Selecting from crystals of space group P3 on the basis of formation energy

Which of 15 crystals of space group P3 has a formation energy of -1.4677 eV/atom, within 0.0800 eV/atom? To answer this, the formation energy is calculated candidate by candidate at the r2SCAN level using GPAW 26.7.0. The mean atomic mass, already known for every candidate, is listed below.

| candidate | mean atomic mass (u) |
|---|---|
| Si2GeSnO8 | 31 |
| ZrHf2W3N6 | 90 |
| Ta3Nb3CN2 | 96 |
| Ta3V3C2N | 82 |
| Ba2SrSi6N2O12 | 33 |
| Ta2NbN3 | 83 |
| Si3GeO8 | 24 |
| Si3CO8 | 19 |
| Si3SnO8 | 28 |
| NiAuF6 | 46 |
| Ta2MoN3 | 83 |
| ZnSiCl6 | 38 |
| Si2GeSnTe8 | 106 |
| Ta2RuN3 | 84 |
| Zn6Te4SeS | 84 |

Previous results for crystals of space group P3 reveal a positive correlation: those with a higher mean atomic mass mostly exhibit a higher formation energy. This informs the order of evaluation.

1. The initial calculation, for Si3SnO8, returns a formation energy of -2.5338 eV/atom.
2. With the value too low, a higher mean atomic mass is sought, and Ta3V3C2N (82 u) is selected. It returns -0.7319 eV/atom.
3. As this exceeds the target, a crystal with a lower mean atomic mass is chosen next: NiAuF6, with 46 u, which gives -1.4290 eV/atom.

This crystal therefore meets the criterion of -1.4677 eV/atom, and the search concludes after three runs.